Search among crystals of space group F-43m that contain molybdenum for a given bulk modulus

Calculations with r2SCAN in the unnamed plane-wave code were made for one candidate after another, to find among 11 crystals of space group F-43m that contain molybdenum one with a bulk modulus of 206 GPa within 4 GPa. The formation energy of each candidate was known from earlier calculations and is listed in the table below.

```
candidate,formation energy (eV/atom)
TiAlWMo,-0.1576
TaWMo2,-0.0952
TiNbRhMo,-0.4449
TaRuWMo,-0.1167
TiNbAlMo,-0.2880
TaAlWMo,0.0466
AlNiWMo,-0.0220
TiNbRuMo,-0.3884
NbNiWMo,0.1329
CsLiMoO4,-2.3247
TiNiWMo,-0.0316
```

The choice of candidates followed earlier results for crystals of space group F-43m that contain molybdenum, in which a higher formation energy mostly came with a higher bulk modulus.

1. Calculation began with TiNiWMo, whose bulk modulus came out at 227 GPa.
2. The value lay above the target. TiNbAlMo, with a lower formation energy of −0.2880 eV/atom, was calculated next and gave 173 GPa.
3. From the last two results, a straight line gave a formation energy of roughly −0.1313 eV/atom for the target. TaRuWMo, with −0.1167 eV/atom, was nearest among those left and gave 283 GPa.
4. A linear estimate from the last two results placed the target near a formation energy of −0.2366 eV/atom. The closest remaining candidate was TiAlWMo, at −0.1576 eV/atom, which gave 204 GPa.

This crystal was the one sought, and no further candidates were examined.